At which biaxial strain in the (110) plane does CaSn3 (Cu3Au type) attain a strain normal to the plane of 2.94 % within 0.30 %? I address this question with MACE-MPA-0 in MACE. The settings available to me were -3, -1.5, +1.5 and +3 %, and I have no results in between.

I begin at +3 %, where I find −2.07 %. At this point my result was too low. It is known that a crystal that is stretched in a plane usually gets thinner across it, so the next setting I chose was +1.5 %, and it yielded −1.13 %.

I continue in the same direction to −3 %, as the previous step was too short. It gives 3.12 %. This is close enough to 2.94 % to meet the tolerance, and I stopped there. By interpolation between the runs, a value of exactly 2.94 % corresponds to roughly −2.81 %.